We want to find the pressure at which the lattice parameter c of KScSn2O6 (Amm2) comes to 5.78 Å, to within 0.01 Å, using r2SCAN calculations in VASP 6.6.1. The available settings are 0, 4, 8 and 16 GPa, and any answer must come from this list.

The search begins at 0 GPa, with a result of 5.85 Å. Our current value was too high. Physics helps here: pressure usually shortens the lattice parameters. That fixes the side of the next setting, 8 GPa, and the run there gave 5.73 Å. Drawing a straight line through the last two results puts the target at roughly 4.7 GPa. The next run was therefore at 4 GPa, the nearest available setting, and gives 5.78 Å. This result is inside the tolerance, so the search is complete.